Goal: among 12 crystals that contain tungsten, find one with a formation energy of -2.2835 eV/atom (tolerance 0.0700 eV/atom). Each candidate is calculated separately in the unnamed code at the rVV10 level. Known mean nearest-neighbour distance values for the candidates, from earlier calculations:

| candidate | structure | mean nearest-neighbour distance (Å) |
|---|---|---|
| Ti3WTe8 | P-6m2 | 2.8060 |
| WSnSe2S2 | Cm | 2.5027 |
| ReW3TeS7 | P3m1 | 2.4670 |
| WMo2Te2Se2S2 | P3m1 | 2.5945 |
| W2MoO6 | P3m1 | 2.0626 |
| NbW2MoTe8 | P-6m2 | 2.7857 |
| WMoSe2S2 | P3m1 | 2.5054 |
| NbW2MoS8 | P-6m2 | 2.4543 |
| WSnS4 | P3m1 | 2.5271 |
| Ti2WTe2Se2S2 | P3m1 | 2.6015 |
| TiW3O8 | P2/m | 1.9876 |
| W2Sn2TeSe3S4 | P3m1 | 2.6135 |

Among crystals that contain tungsten, a larger mean nearest-neighbour distance mostly goes with a higher formation energy, according to earlier results. The choice follows this.

For Ti3WTe8, taken first, the formation energy is -0.3872 eV/atom.

Since the value is too high, a crystal with a smaller mean nearest-neighbour distance is chosen next. This is W2MoO6, with 2.0626 Å, and it gives -2.0165 eV/atom.

The result is above target. Next comes TiW3O8, whose mean nearest-neighbour distance is smaller at 1.9876 Å, and it gives -2.3149 eV/atom.

This is the crystal that was looked for, so the search stops here.